Target effective hole mass within crystals that contain zirconium

Among 10 crystals that contain zirconium, one with an effective hole mass of 2.040 mₑ within 0.070 mₑ is sought. PBEsol calculations in VASP, one candidate at a time. Before these calculations, all structures were relaxed with PBE.

From previous calculations, the candidates have the following band gaps:

<table>
<tr><th>candidate</th><th>structure</th><th>band gap (eV)</th></tr>
<tr><td>ZrTi3O8</td><td>P2/m</td><td>1.9</td></tr>
<tr><td>ZrHfS4</td><td>Pmmn</td><td>0.7</td></tr>
<tr><td>Zr3Ge3N8</td><td>R3</td><td>1.1</td></tr>
<tr><td>Zr2As3PS12</td><td>Pm</td><td>0.9</td></tr>
<tr><td>Zr3Hf3Si2O16</td><td>C2</td><td>4.1</td></tr>
<tr><td>ZrHfSi2O8</td><td>Pm</td><td>4.2</td></tr>
<tr><td>BaCaZr2O6</td><td>I-42m</td><td>3.6</td></tr>
<tr><td>NaZr2HO5</td><td>Cm</td><td>2.8</td></tr>
<tr><td>MgZr4ZnO10</td><td>Amm2</td><td>4.2</td></tr>
<tr><td>Ba3ZrSnPbO9</td><td>Amm2</td><td>0.7</td></tr>
</table>

In earlier results for crystals that contain zirconium, band gaps and effective hole masses mostly rise together: a larger band gap usually means a larger effective hole mass. This guides the choice.

Candidate 1 is BaCaZr2O6, with an effective hole mass of 1.311 mₑ.

Below the target, so a larger band gap is tried next. MgZr4ZnO10, at 4.2 eV, gives 3.160 mₑ.

By a straight line through the last two results, the target lies near a band gap of 3.8 eV. Zr3Hf3Si2O16, at 4.1 eV, comes nearest and gives 2.286 mₑ.

Search ended without a match after three runs. The results so far and the search rule place the wanted band gap between 3.6 eV and 4.1 eV, but no untried candidate falls in that range. Closest result: Zr3Hf3Si2O16, with 2.286 mₑ.